The task is to find out at which strain along [110] under uniaxial stress the transverse strain of BaSn2PbO6 (P4/mmm) equals 0.39 %, within 0.04 %, using calculations with MACE-MPA-0 in MACE. We can only run the calculations at the following settings: -1.6, -0.8, +0.8 and +1.6 %. Values in between are not available.

At −0.8 %, the first calculation gives 0.21 %. The value so far is too low. Since a crystal that is stretched in one direction usually shrinks across it, the next run uses −1.6 %, and it gives 0.42 %.

Good, that lies within the tolerance of the target value. The search ends here. Between the runs, the value should pass 0.39 % at about −1.486 %, if we interpolate.